The goal is a density of states near the Fermi level of 0.8 states/eV per atom, within 0.1 states/eV per atom, among 10 crystals that contain titanium. We calculate candidates one by one with PBE in VASP. Earlier calculations give the volume per atom for every candidate, as the following table shows.

| candidate | volume per atom (Å³) |
|---|---|
| TiNiSb (half-Heusler) | 17.57 |
| TiB2 (P6/mmm) | 8.57 |
| TiTa2W3 (P2/m) | 16.78 |
| TiCuBi (P6_3/mmc) | 18.79 |
| Y3TiO6 (Cm) | 14.05 |
| YTiO3 (P6_3/mmc) | 12.92 |
| ZrTi2MoSi4 (Pm) | 15.40 |
| TiFeCoNi (P4mm) | 12.28 |
| TiTaSi2Ge2 (C2) | 15.33 |
| HfTi3VN5 (R3m) | 9.86 |

Earlier results for crystals that contain titanium suggest a rule of thumb. If the volume per atom is larger, the density of states near the Fermi level is mostly higher as well, and this steers the search.

Our first calculation, for Y3TiO6, yields 0.3 states/eV per atom. Since the value is too low, we try TiCuBi, which has a larger volume per atom (18.79 Å³). It gives 0.8 states/eV per atom. This is the crystal we look for, and no further candidates are needed.